**Screening films that contain aluminium for a target electron affinity**

Among 9 films that contain aluminium, the aim is an electron affinity of 4.6 eV within 0.1 eV. Candidates are calculated one after another with PBE+D3 in SIESTA. With PBEsol, the crystal structures had been relaxed prior to the calculations reported here. For each candidate, earlier calculations provide the band gap:

| candidate | crystal structure | film | band gap (eV) |
|---|---|---|---|
| Al2In3As5(100) | Imm2 | 6.3 Å | 0.508 |
| AlInCdO4(11-20) | R3m | 8.3 Å | 1.242 |
| Al2O3(100) | C2/m | 11.5 Å | 4.422 |
| AlGa2AsP2(11-20) | P3m1 | 5.9 Å | 0.339 |
| LaAlO3(11-20) | R-3c | 5.4 Å | 3.823 |
| AlN(10-10) | wurtzite | 10.8 Å | 2.768 |
| Al3Ga2SbAs4(11-20) | R3m | 6.1 Å | 0.156 |
| AlGa4N5(10-10) | – | 14 Å, Al at the surface | 1.813 |
| Al2Ga2InP5(100) | Imm2 | 7.8 Å | 1.114 |

Earlier results for films that contain aluminium show that those with a larger band gap mostly have a smaller electron affinity. This guides the choice of candidates. For Al2O3(100), the first candidate, the result is 2.5 eV. With the value below the target, AlInCdO4(11-20) is tried next for its smaller band gap of 1.242 eV. The result is 4.6 eV. That is close enough to 4.6 eV, so the search stops after two runs.